Here we want to know what biaxial strain in the (001) plane brings the volume per atom of Ta2Nb2V3N7 (C2/m) to 10.072 Å³, within a tolerance of 0.020 Å³. Each step is a calculation with r2SCAN using VASP 6.6.1. Keep in mind that runs can only be done at the following settings: -1.2, 0, +1.2 and +2.4 %.

As a first run, we take +1.2 %. This gives 10.112 Å³. So far the value is too high. Since stretching a crystal usually gives it more volume, the next setting should lie on the side this points to, so we try 0 %. It gives 10.004 Å³. Neighbouring settings 0 % and +1.2 % bracket the target of 10.072 Å³, yet neither comes within the tolerance, so no setting works here. Of the two, +1.2 % comes closest, giving 10.112 Å³. Drawing a straight line between the two results, we would reach the target at about +0.8 %.